Suppose we need a crystal with a volume per atom of 11.366 Å³, within 0.700 Å³, from a set of 12 crystals of two elements. Calculations with r2SCAN+rVV10 in the unnamed code are done for one candidate after another.

We already know the mean atomic mass of every candidate, as the table below shows.

\begin{tabular}{lrr}
\hline
candidate & structure & mean atomic mass (u) \\
\hline
TiB2 & P6/mmm & 23 \\
AuSn & NiAs type & 158 \\
Ge5C7 & P3m1 & 37 \\
Ti5V & P-62m & 48 \\
GaP & wurtzite & 50 \\
Ba3Cu & Cmmm & 119 \\
BN & Fmm2 & 12 \\
Cr2Al & I4/mmm & 44 \\
MoTe2 & R3m & 117 \\
WO3 & P6/mmm & 58 \\
RuAs2 & Pnnm & 84 \\
WSe2 & R3m & 114 \\
\hline
\end{tabular}

For crystals of two elements, a higher mean atomic mass mostly goes with a larger volume per atom, as earlier results show. We use this to choose among the candidates.

1. The search opens with Ti5V, whose volume per atom is 16.497 Å³.
2. The value lies above the target, so the next candidate should have a lower mean atomic mass. We choose TiB2 (23 u) and obtain 8.481 Å³.
3. Following a straight line through the previous two results leads to a mean atomic mass of about 32 u, so the next candidate is Ge5C7, at 37 u. It gives 11.344 Å³.

This is the crystal we wanted, and the search ended after three runs.